Using VASP with r2SCAN, we search for the biaxial strain in the (001) plane at which the band gap of Ga2O3 (C2/m) equals 3.01 eV within 0.01 eV. Calculations can only be run at the following settings: -3, -2, -1 and 0 %.

A first run at 0 % yields 2.92 eV.

At the extreme setting the value is too low. With no setting further out to try, the search has to continue on the opposite side, and -2 % is the next candidate. Its result is 3.10 eV.

A straight line through the last two runs reaches the target at about -1.0 %. The nearest available setting is -1 %, which gives 3.01 eV.

This is within the tolerance, so the search stops here.